### Locating a target maximum zone-centre phonon frequency without LO shift among crystals of four elements

Using PET-OMAD-S in UPET, candidates from 10 crystals of four elements are calculated one after another to find a maximum zone-centre phonon frequency without LO shift of 697 cm⁻¹, within 20 cm⁻¹.

Listed below is the mean nearest-neighbour distance of every candidate, as obtained in earlier calculations.

| candidate | structure | mean nearest-neighbour distance (Å) |
|---|---|---|
| Ta2Nb2Si3Ge | Pm | 2.6217 |
| ZnCdTeSe | Pmm2 | 2.5620 |
| ZrTiMo4N6 | P-3m1 | 2.1511 |
| PtPbTeSe | R3m | 2.7490 |
| Ti3Al6CuPt2 | Imm2 | 2.6709 |
| YSc2AlN4 | P2/m | 2.2072 |
| CsSn2PCl6 | P4/mmm | 2.8770 |
| Zn2CdSe2S | Cm | 2.4000 |
| Ge2Sn2SeS | P4mm | 2.7483 |
| In4Sb2AsP | Cm | 2.6452 |

Earlier results for crystals of four elements show that those with a larger mean nearest-neighbour distance mostly have a lower maximum zone-centre phonon frequency without LO shift, and this guides the choice.

Starting with ZrTiMo4N6, the calculation gives 956 cm⁻¹.

Too high. Next comes Zn2CdSe2S, whose mean nearest-neighbour distance is larger, at 2.4000 Å, and its result is 299 cm⁻¹.

A straight line through the last two results puts the target at a mean nearest-neighbour distance of about 2.2492 Å. Of those left, YSc2AlN4 comes nearest (2.2072 Å), and it gives 694 cm⁻¹.

This meets the target: YSc2AlN4 gives 694 cm⁻¹, after three runs in all.